Target: a minimum optical phonon frequency of 205.59 cm⁻¹, within 6.00 cm⁻¹, among 10 crystals of space group R-3m. Each candidate is calculated in turn using PBE in CP2K. The mean nearest-neighbour distance of each candidate, from earlier calculations, is listed below.

| candidate | mean nearest-neighbour distance (Å) |
|---|---|
| Ba2IN | 3.06 |
| CsLaCl4 | 2.98 |
| SnP3 | 2.36 |
| Ta2C | 2.17 |
| LiScS2 | 2.61 |
| Ti2C | 2.12 |
| NiPdSi4 | 2.39 |
| Sb | 2.96 |
| SiC | 1.76 |
| Ta2CS | 2.30 |

Earlier results for crystals of space group R-3m show that those with a larger mean nearest-neighbour distance mostly have a lower minimum optical phonon frequency, which guides the choice.

First comes CsLaCl4. Its minimum optical phonon frequency is 40.34 cm⁻¹. As the value is below the target, Ta2C is chosen next for its smaller mean nearest-neighbour distance of 2.17 Å. It yields 130.32 cm⁻¹. Too low, so the search moves to a smaller mean nearest-neighbour distance and takes SiC, with 1.76 Å. The result is 202.99 cm⁻¹. This crystal is the one sought, and the search ends.